## Finding the strain along [100] under uniaxial stress at which BiSb3Te3Se3 (R3m) has a given transverse strain

The task is to find the strain along [100] under uniaxial stress at which BiSb3Te3Se3 (R3m) has a transverse strain of -0.288 %. A deviation of 0.050 % is allowed. Each run is a calculation with PBE+D3, done in SIESTA. The allowed settings are -1.6, -0.8, +0.8 and +1.6 %. We cannot run a calculation at any other setting.

Start with -0.8 %. The calculation returns 0.262 %. The value so far is too high. We know that a crystal that is stretched in one direction usually shrinks across it. So the next setting is +0.8 %, on the side this points to. It gives -0.285 %. The result lies within the tolerance. We are done after two runs.